I looked for the biaxial strain in the (0001) plane at which the mean nearest-neighbour distance of Al2O3 (R-3c) comes to 1.875 Å, within 0.001 Å, using PET-MAD-S 1.6 in UPET 0.3.1. The available settings for runs are 0, +0.8, +1.6 and +2.4 %, and no others.

The first setting is 0 %. The result is 1.857 Å.

The value so far is too low. Since stretching a crystal usually moves its atoms apart, the next run was +0.8 %, which gave 1.866 Å.

Drawing a straight line through the last two results puts the target near +1.60 %. I ran the nearest setting, +1.6 %, and got 1.876 Å.

This lies within the tolerance of the target, which ends the search.